Which of 11 crystals that contain tin had a shear modulus of 9 GPa, to within 1 GPa, was determined by calculating one candidate at a time with r2SCAN in GPAW 26.7.0. The following table gives the volume per atom of the candidates, as found in earlier calculations.

```
candidate,volume per atom (Å³)
ScAuSn (half-Heusler),22.56
In2CdSnAs2P2 (Fmm2),26.88
LiAg2Sn (Heusler),18.19
SnTe (CsCl type),29.07
SnBi (rock salt),31.38
MnPd2Sn (Heusler),16.40
GeSn (NiAs type),24.19
CdSnSb2 (I-42d),34.81
ZnSnAs2 (I-42d),25.17
CsSnI3 (cubic perovskite),48.68
MgSnPbTe3 (P3m1),31.17
```

Earlier results for crystals that contain tin had shown that those with a larger volume per atom mostly had a lower shear modulus. This guided the choice of candidates. First, CdSnSb2 was calculated, giving 20 GPa. Since the value was above the target, the search moved to a larger volume per atom with CsSnI3, at 48.68 Å³, which gave 9 GPa. With this result, the crystal that had been sought was found after two runs.